The task was to find which of 10 crystals of space group R3m had a Young's modulus of 82 GPa, within 8 GPa. The Young's modulus was calculated with LDA in the unnamed code for one candidate at a time. For each candidate, the volume per atom was known from earlier calculations. The values were as follows.

```
candidate    volume per atom (Å³)
MgSiN2                     10.549
MgSnN2                     13.671
SnTe                       30.300
GeTe                       25.527
Si7GeSnC7                  11.863
BN                          8.653
ZnCd3Te3Se                 29.830
Zn2Cd2Te3Se                28.553
ScInCdO4                   13.200
MgGeN2                     11.619
```

Among crystals of space group R3m, a larger volume per atom had mostly come with a lower Young's modulus in earlier results, so this trend was followed when picking candidates. The first calculation was for Zn2Cd2Te3Se, and the result was 51 GPa. Because the result was too low, the search turned to a smaller volume per atom. GeTe, with a volume per atom of 25.527 Å³, gave 86 GPa. This was the crystal that was being looked for, so the search ended.